I looked for the biaxial strain in the (001) plane at which the mean nearest-neighbour distance of Ba2TiSnO6 (Pmm2) reaches 2.1575 Å, within 0.0020 Å, by calculating it with CHGNet 0.3.0+D3(BJ) in the chgnet package. Only -2, -1, 0, +1 and +2 % can be used as settings.

At 0 %, the first calculation yields 2.1452 Å. At this point the result was too low. It is known that stretching a crystal usually moves its atoms apart, so the next run used +2 % and gave 2.1566 Å. This is within the tolerance of the target, so I stopped the search here.